The question here is at which strain along a shortest lattice vector under uniaxial stress the minimum direct gap of Sb4Te3Se3 (single layer) reaches 0.87 eV, within 0.01 eV. We answer it with PBEsol calculations in GPAW. Before these calculations, all structures were relaxed with PBE. The calculations are restricted to the following settings: 0, +0.75, +1.5 and +2.25 %.

At 0 %, the starting point, the result is 0.90 eV.
The starting setting was at one end of the range, and the value it produced is too high. This leaves only settings on one side to try. We therefore continue with +1.5 %, which yields 0.83 eV.
From a straight line through the latest two values, the target falls at roughly +0.64 %. Running the nearest setting, +0.75 %, gives 0.87 eV.
The search is therefore complete after three runs.